The question here is which biaxial strain in the (0001) plane brings the mean nearest-neighbour distance of Zr2Hf2CN3 (P3m1) to 2.3042 Å, within 0.0030 Å. We answer it with MACE-MPA-0 calculations in MACE. The choice is limited to the settings that can actually be calculated, namely -1.5, 0, +1.5 and +3 %.

The first run, at 0 %, gives 2.2857 Å. Physics gives a clear hint here, since stretching a crystal usually moves its atoms apart. As the value so far is too low, the next step is +1.5 %, which yields 2.3032 Å. That is within the tolerance, so the search ends here after two runs.